# Control of the band gap of Sr2CaF6 (Immm) through the pressure

The question here is at which pressure the band gap of Sr2CaF6 (Immm) reaches 7.484 eV, within 0.040 eV. I answered it with PBEsol calculations in the unnamed code. I could run the calculations only at the following settings: 0, 5, 10 and 15 GPa.

The first run, at 15 GPa, gave 7.717 eV. At the extreme setting used first, the result came out too high. This left settings on one side only, and the following run, at 5 GPa, gave 7.241 eV. The last two runs, joined by a straight line, point to about 10.1 GPa. I therefore calculated at 10 GPa and obtained 7.497 eV. The result meets the target of 7.484 eV within the tolerance, which ended the search after three runs.